## Search of crystals of space group I4/mmm that contain antimony for a specified value of elastic constant C33

From a set of 8 crystals of space group I4/mmm that contain antimony, a crystal with an elastic constant C33 of 78.9 GPa is sought, with a tolerance of 3.0 GPa. The elastic constant C33 is computed for one candidate at a time using PBEsol in VASP.

The formation energy of each candidate is known from earlier calculations and is listed below.

```
candidate  formation energy (eV/atom)
Ca4Sb2O                       -1.6824
Ca2Sb                         -0.9076
Mg2Sb                         -0.2942
Sb2SeO2                       -0.9727
K2SrSb2O7                     -1.9235
Ba2Sb                         -0.8708
Cs5Sr2Sb3                     -0.6037
NaFe2Sb2                      -0.0426
```

In earlier results for crystals of space group I4/mmm that contain antimony, those with a higher formation energy have mostly shown a lower elastic constant C33. The search makes use of this relation when selecting candidates. The search begins with Sb2SeO2. Its elastic constant C33 is calculated to be 134.5 GPa. The target has been exceeded, which calls for a higher formation energy. The next candidate is Mg2Sb, with -0.2942 eV/atom, and the result is 79.0 GPa. This crystal meets the criterion, and no further candidates need to be examined.